# Dependence of the Fermi velocity of Al2WMo (C2/m) on biaxial strain in the (001) plane

Calculations with VASP at the r2SCAN level are used to find the biaxial strain in the (001) plane at which Al2WMo (C2/m) has a Fermi velocity of 6.83 ×10⁵ m/s ± 0.02 ×10⁵ m/s. No runs are provided outside the set -2, -1, 0, +1 and +2 %.

At +2 %, the first calculation yields 6.55 ×10⁵ m/s. +1 % is run second. The first run used an extreme setting and gave too low a value, which leaves only settings on one side. The value for +1 % is 6.70 ×10⁵ m/s.

A linear estimate based on the last two runs gives +0.1 %. The closest available setting is 0 %. It yields 6.83 ×10⁵ m/s. That lies within the tolerance, so no further runs are made.